Finding the biaxial strain in the (100) plane that gives CsO (Immm) the wanted volume per atom

For CsO (Immm), the biaxial strain in the (100) plane is varied until the volume per atom is 26.800 Å³ within 0.040 Å³. Each run is a PET-MAD-S 1.6 calculation in UPET. Calculations are available at -1, 0, +1 and +2 % and at no other settings.

Run one is at 0 % and gives 26.256 Å³.

Stretching a crystal usually gives it more volume. With the current value too low, that points to +2 %, which gives 26.794 Å³.

Close enough to 26.800 Å³, and the search stops here.